Finding a target net spin moment per atom among crystals of space group P4/mmm

Goal: among 10 crystals of space group P4/mmm, find one with a net spin moment per atom of 0.290 μB within 0.020 μB. Each candidate is calculated in turn with r2SCAN using the unnamed code. All crystal structures had been relaxed with PBE before these calculations. Listed below is the density of states near the Fermi level for each candidate, taken from earlier calculations.

```
candidate,DOS within 0.2 eV of the Fermi level (states/eV per atom)
Ti2NbPbO6,0.3
ZrTi2PbO6,0.5
CsLiCoF4,0.6
MnFe7N2,0.5
MnAl2Cu,0.4
Al2CoRh,0.3
Ba2MoPbO6,0.3
NiPt,1.0
Ba2VBiO6,0.2
Al2CoNi,0.3
```

Earlier results for crystals of space group P4/mmm show that those with a higher density of states near the Fermi level mostly have a larger net spin moment per atom. This guides the choice. The first candidate is MnAl2Cu, and its net spin moment per atom comes out as 0.694 μB. Too high. Turning to a lower density of states near the Fermi level, the next candidate is Ti2NbPbO6 (0.3 states/eV per atom), which gives 0.283 μB. With a result matching 0.290 μB, this crystal is the one looked for. It took two runs.